At which pressure does the mean nearest-neighbour distance of Li2CuAgS2 (P-6m2) reach 2.4367 Å, within 0.0040 Å? This section answers the question with PBEsol calculations in VASP 6.6.1. The set of allowed settings is limited to 0, 4, 8 and 12 GPa.

As a starting point, we take 0 GPa. The result is 2.5111 Å. To correct a value that is too high, we use the fact that pressure usually brings the atoms closer together. This leads to 4 GPa, and the run gives 2.4782 Å.

A linear estimate from the last two runs puts the target near 9.0 GPa. The nearest setting we can use is 8 GPa. It gives 2.4543 Å. If we draw a straight line through the last two results, it meets the target at roughly 10.9 GPa. We use the closest setting, 12 GPa, and obtain 2.4343 Å. Since this is close enough to 2.4367 Å, the search is complete.

For reference, the following table collects every run from this section in the order they were made.

```
pressure (GPa)  mean nearest-neighbour distance (Å)
0                                            2.5111
4                                            2.4782
8                                            2.4543
12                                           2.4343
```